**A crystal with a chosen band gap from among crystals that contain gallium**

This section follows a search among 11 crystals that contain gallium for a band gap of 4.485 eV, within 0.100 eV, in which the candidates are calculated one at a time with LDA in GPAW. All structures had first been relaxed with PBE, and the present calculations were carried out on these relaxed structures. Each candidate's mean atomic mass is known beforehand, as the following table shows.

```
candidate	structure	mean atomic mass (u)
Sc2Ga3InN6	Amm2	41.5
GaIn2Sb3	Imm2	110.8
Ga2Ge2O7	C2/c	36.1
Li2AlGaO4	C2/m	21.8
Ti2GaFe3	P6_3/mmc	55.5
Ga2Te2S	Cc	85.3
SrTiGa2Pt2	Imm2	110.8
Al4GaInN6	R3	31.4
Ga3InN4	P-6m2	47.5
YAlGaN3	Cm	37.9
Ga3In3Sb5As	Cm	103.1
```

Earlier results for crystals that contain gallium show that those with a higher mean atomic mass mostly have a smaller band gap. This guides the choice among the candidates.

We begin with SrTiGa2Pt2, for which the calculation gives 0.000 eV. Since the result falls short of the target, we turn to a lower mean atomic mass and take Al4GaInN6, with 31.4 u, which gives 2.514 eV. Being too low, this points towards a lower mean atomic mass. The candidate Li2AlGaO4, with a mean atomic mass of 21.8 u, gives 4.489 eV. This meets the target 4.485 eV within the tolerance, and the search among the crystals concludes after three runs.